# A target surface energy among films that contain cadmium

Among 17 films that contain cadmium, I searched for one whose surface energy is 1.17 J/m² to within 0.04 J/m². Each candidate was calculated separately with r2SCAN in the unnamed code.

From earlier calculations I already have the mean nearest-neighbour distance for every candidate, as shown in the following table.

| candidate | crystal structure | film | mean nearest-neighbour distance (Å) |
|---|---|---|---|
| Zn2Cd2SeS3(11-20) | R3m | 8.0 Å | 2.38 |
| Cd2PCl(11-20) | R3m | 8.6 Å | 2.50 |
| CdAg2SiS4(100) | I-42m | 11.0 Å | 2.25 |
| CdHgTeSe(11-20) | P3m1 | 6.8 Å | 2.66 |
| Cd5HgO6(010) | C2/m | 15.0 Å | 2.30 |
| CdGeAsP(11-20) | R3m | 8.1 Å | 2.40 |
| ZnCd2Hg3Te3S3(010) | Cm | 19.5 Å | 2.53 |
| CsCd4As3(11-20) | R-3m | 11.2 Å | 2.79 |
| Mg2CdHgTe4(11-20) | P3m1 | 6.9 Å | 2.76 |
| Cs4CdAsP(11-20) | R3m | 15.5 Å | 3.08 |
| Zn3Cd3TeSe3S2(10-10) | P31m | 18.9 Å | 2.44 |
| Mg2ZnCdO4(11-20) | P3m1 | 8.3 Å | 1.95 |
| Zn2Cd3Te3S2(11-20) | R3m | 4.3 Å | 2.50 |
| Cd2SiSnP4(100) | I-4 | 8.6 Å | 2.36 |
| NaCdSb(010) | Pnma | 7.1 Å | 2.96 |
| Cd2Hg2Te3Se(11-20) | R3m | 9.3 Å | 2.71 |
| Zn2Cd3Se2S3(11-20) | R3m | 8.1 Å | 2.41 |

Earlier results for films that contain cadmium show that those with a larger mean nearest-neighbour distance mostly have a lower surface energy. I use this to guide the choice.

1. I began with NaCdSb(010), whose surface energy I calculated as 0.44 J/m².
2. To bring the value up, I picked Zn2Cd3Se2S3(11-20), with a smaller mean nearest-neighbour distance (2.41 Å), and got 0.38 J/m².
3. The result for Zn2Cd3Se2S3(11-20) moved away from the target, against the rule of thumb, so mean nearest-neighbour distance alone does not settle the matter. I continued the search. Since the value falls short of the target, I took CdAg2SiS4(100), whose mean nearest-neighbour distance is smaller at 2.25 Å. The result was 0.72 J/m².
4. A straight line through the last two results puts the target at a mean nearest-neighbour distance of about 2.04 Å. Of the remaining candidates, Mg2ZnCdO4(11-20) comes nearest (1.95 Å), and it gave 1.15 J/m².

That matches the target of 1.17 J/m² within the tolerance, so this is the crystal I was after.